Goal: find the biaxial strain in the (0001) plane that brings the density of Zr3CN (R3c) to 6.731 g/cm³, give or take 0.010 g/cm³. Method: PBEsol, code: VASP 6.6.1. The setup allows runs at 0, +1, +2 and +3 % and at nothing in between.

Our first setting is 0 %. It gives 6.820 g/cm³.

Our last value was too high, and since stretching a crystal usually lowers its density, we know where to look next. The run at +1 % gives 6.730 g/cm³. This is close enough to the target of 6.731 g/cm³, and the search stops after two runs.